At which biaxial strain in its plane does the minimum direct gap of WS2 (single layer) reach 2.1 eV, within 0.1 eV? Calculations with GLLB-SC in GPAW 26.7.0 can answer this. The structures themselves were not relaxed here. That was done before, with LDA. Runs were possible at a fixed set of settings only. These were -1.5, 0, +1.5 and +3 %.

At 0 %, the calculation gives 2.7 eV. The result is above the target. We need a second point to learn the direction. At +1.5 %, we get 2.4 eV.

A linear estimate from the last two results points to about +3.0 %. We run the closest setting, +3 %, and get 2.1 eV. That meets the target of 2.1 eV. The answer is +3 %, with 2.1 eV, found after three runs.